### Finding a crystal with a set density among crystals of two elements

Among 9 crystals of two elements, we look for one with a density of 14.990 g/cm³, to within 0.300 g/cm³. Calculations use PBE in GPAW 26.7.0, one candidate per run.

Below, each candidate appears with its mean atomic mass, which is already known.

```
candidate  structure  mean atomic mass (u)
In3Cu         P4/mmm                 102.0
CdP2          Pna2_1                  58.1
InSb       NiAs type                 118.3
PdGe        P6_3/mmc                  89.5
SnBi            R-3m                 163.8
Hf2V           P-3m1                 136.0
PtSn       NiAs type                 156.9
Au2Pb       I4_1/amd                 200.4
Al5Ni           C2/m                  32.3
```

Among crystals of two elements, a higher mean atomic mass has mostly gone with a higher density in earlier results, and this guides which candidate we try.

The first candidate is CdP2, with a density of 4.046 g/cm³. Because the result is too low, Au2Pb is calculated next. Its mean atomic mass of 200.4 u is higher, and it yields 14.861 g/cm³. This is the crystal we were looking for, so the search ends here.